Screening crystals of space group R-3m that contain fluorine for a given elastic constant C44

Among 10 crystals of space group R-3m that contain fluorine, which one has an elastic constant C44 of 74 GPa, within 3 GPa? PET-OMAD-S calculations in UPET are run for one candidate at a time.

The table below gives the mean nearest-neighbour distance of every candidate. These values come from earlier calculations.

| candidate | mean nearest-neighbour distance (Å) |
|---|---|
| LaOF | 2.463 |
| NaHF2 | 1.438 |
| Co2PF | 2.210 |
| LiHF2 | 1.362 |
| SrNiF6 | 1.890 |
| BaGeF6 | 1.937 |
| LuOF | 2.261 |
| BaSiF6 | 1.842 |
| BaTiF6 | 1.983 |
| AgHF2 | 1.468 |

Among crystals of space group R-3m that contain fluorine, those with a larger mean nearest-neighbour distance mostly have a higher elastic constant C44. The search uses this. Starting with NaHF2 gives an elastic constant C44 of 7 GPa. Too low. Next is a crystal with a larger mean nearest-neighbour distance, LuOF at 2.261 Å. Result: 82 GPa. A straight line through the last two results puts the target at a mean nearest-neighbour distance of about 2.173 Å. Of the candidates left, Co2PF comes nearest, with 2.210 Å. It gives 11 GPa. Status: no match. Expected mean nearest-neighbour distance range: 2.210 Å to 2.261 Å, from the results so far and the search rule. Untried candidates in this range: none. Closest result: LuOF, with 82 GPa.